Here we ask which of 15 crystals of space group R-3m that contain silicon comes within 0.3 g/cm³ of a density of 4.7 g/cm³. Calculations with PBEsol in VASP are run for one candidate after another. The following table gives the known mean atomic mass for every candidate.

| candidate | mean atomic mass (u) |
|---|---|
| ZrNiSi4 | 43.71 |
| CoNiSi2Ge2 | 53.18 |
| NiIrSi4 | 60.54 |
| FePtSi4 | 60.54 |
| ScAl2SiNO | 26.17 |
| Hf5Si4N | 101.88 |
| Si4C | 24.87 |
| TaNbSi2 | 82.51 |
| Si2Ge3SnN8 | 36.06 |
| CoCuSi4 | 39.14 |
| Zn3PtSiS2 | 69.06 |
| Nb2NiIrSi2 | 82.15 |
| Fe3PtSiS2 | 64.97 |
| SiGe | 50.36 |
| Ir4SiGe | 144.93 |

We can use what earlier results tell us about crystals of space group R-3m that contain silicon. In these, the ones with a higher mean atomic mass mostly also have a higher density, and this steers the search.

1. First up is Hf5Si4N. Its density is 10.0 g/cm³.
2. Too high. The next candidate should have a lower mean atomic mass, so we pick CoNiSi2Ge2, with 53.18 u, and get 6.4 g/cm³.
3. A straight line through the last two results puts the target at a mean atomic mass of about 30.18 u. Of the candidates left, ScAl2SiNO comes nearest (26.17 u), and it gives 3.2 g/cm³.
4. Drawing a straight line through the last two results, we expect the target near a mean atomic mass of 38.83 u. The closest remaining candidate is CoCuSi4, at 39.14 u, which gives 4.9 g/cm³.

So this crystal is the one we were searching for, and we can stop here.